# Determination of the biaxial strain in the (001) plane at which ZrHf2TiN4 (Cm) attains a target in-plane stress

The biaxial strain in the (001) plane at which the in-plane stress of ZrHf2TiN4 (Cm) reaches -9.5 GPa, within 0.8 GPa, was sought by calculations at the PBE level with GPAW 26.7.0. No runs can be carried out except at -1.6, -0.8, +0.8 and +1.6 %.

The search was started at +1.6 %. The result was 7.9 GPa. A value that is too high has been obtained up to this point. Since more stretching needs more tensile stress, the setting +0.8 % is selected next, and the result is 4.1 GPa.

A straight line through the last two runs reaches the target at about -2.06 %. The nearest available setting, -1.6 %, was used next and gave -9.0 GPa. The tolerance is met, and the search is concluded with three runs in total.